We look for a crystal with a formation energy of -1.68 eV/atom, within 0.08 eV/atom, among 12 crystals that contain cadmium. Each candidate is calculated separately with PBEsol, using Quantum ESPRESSO. For each candidate, the mean nearest-neighbour distance has been computed before. The following table lists these values.

| candidate | structure | mean nearest-neighbour distance (Å) |
|---|---|---|
| TiZnCdSnO6 | R3 | 1.98 |
| CdHgS2 | Cm | 2.53 |
| ScAlCdPt | F-43m | 2.82 |
| ZnAl3GaCdO8 | R3m | 1.95 |
| BeCd2 | C2/c | 2.55 |
| Sr2CdWS6 | I4/m | 2.52 |
| K4CdP2 | R-3m | 2.88 |
| In2CdO4 | spinel | 2.18 |
| LiCdN | half-Heusler | 2.30 |
| Cd6Se5S | P3m1 | 2.61 |
| Cd2HgSe2S | Imm2 | 2.59 |
| Cd3Os4Si3 | C2/m | 2.51 |

Earlier results for crystals that contain cadmium show that those with a larger mean nearest-neighbour distance mostly have a higher formation energy. This trend guides the choice of the next candidate.

Starting with ZnAl3GaCdO8, we obtain -2.38 eV/atom.

To raise the value toward the target, we move to a larger mean nearest-neighbour distance with In2CdO4, whose mean nearest-neighbour distance is 2.18 Å. Its result is -1.53 eV/atom.

As the result exceeds the target, we turn to a crystal with a smaller mean nearest-neighbour distance, namely TiZnCdSnO6 (1.98 Å), which yields -1.95 eV/atom.

After three runs, the search ends without a match. The results so far, taken together with the rule that guided the search, indicate that the wanted crystal should have a mean nearest-neighbour distance between 1.98 Å and 2.18 Å. None of the untried candidates falls in that range, however. The closest result was that of In2CdO4, at -1.53 eV/atom.